Search among crystals of three elements for a target effective electron mass

Objective: an effective electron mass of 0.223 mₑ ± 0.030 mₑ among 14 crystals of three elements. Method: vdW-DF-C09 in SIESTA, one candidate per run. Relaxation of the structures had been done separately with PBE.

The candidates and their band gaps, as obtained in earlier calculations, are listed here.

| candidate | structure | band gap (eV) |
|---|---|---|
| Si3GeO8 | R3m | 4.56 |
| Ga5As3P2 | I-4m2 | 0.61 |
| MgZn2O3 | P3m1 | 1.30 |
| ZrSi3O8 | R3m | 4.65 |
| AlGaS3 | C2/m | 1.35 |
| AlGaO3 | Cm | 2.86 |
| YNbO4 | Cmmm | 2.10 |
| Si3SnO8 | R3m | 2.96 |
| Hf3TiS8 | P-4m2 | 0.33 |
| MgCr2O4 | Cmcm | 1.38 |
| ZrHf3S8 | P-4m2 | 0.60 |
| Mg3CdO4 | C2/m | 2.19 |
| MgZn3O4 | P3m1 | 1.17 |
| Ga3InO6 | Cm | 1.17 |

For crystals of three elements, earlier results link a larger band gap to a mostly larger effective electron mass. The next candidate is chosen on that basis.

The first candidate is Ga3InO6. Its effective electron mass comes out as 0.166 mₑ.

The value falls short of the target. Next is MgZn2O3, which has a larger band gap (1.30 eV). Result: 0.216 mₑ.

That matches the target of 0.223 mₑ, so this crystal is the one sought. The search is complete after two runs.